The task is to find the share of Ge replaced by Si at which Ge (diamond) has a volume per atom of 21.20 Å³, within 0.06 Å³. The runs use MACE-MPA-0 in MACE 0.3.16. The set of possible settings is fixed. It consists of 0, 12.5, 62.5, 75 and 100 %.

First run: 100 %, giving 20.43 Å³. The first run used a setting at one end of the range. Its result was too low. Only settings on one side remain. The next run uses 62.5 % and gives 21.38 Å³. By a linear estimate the target lies near 70 %. The nearest setting available is 75 %. Result: 21.07 Å³. The target of 21.20 Å³ sits between two neighbouring settings, 62.5 % and 75 %. Neither result is within the tolerance. The best available choice is 75 %, which gives 21.07 Å³. A linear estimate places the target at about 70 %.